The question considered here is which biaxial strain in the (0001) plane gives Mg3Sb2 (P-3m1) a density of 4.15 g/cm³, to within 0.01 g/cm³. It is answered with r2SCAN calculations carried out in the unnamed code. The set of settings at which calculations were possible is limited to -2.25, -1.5, -0.75 and 0 %.

The starting point is 0 %, for which the calculation returns 4.01 g/cm³. The value obtained so far is too low. Since stretching a crystal usually lowers its density, the next run uses −1.5 %, which gives 4.11 g/cm³.

The last two results, joined by a straight line, indicate a setting of about −2.10 %. The next run uses the closest available value, −2.25 %, and gives 4.15 g/cm³. With this result inside the tolerance, the search is complete after three runs.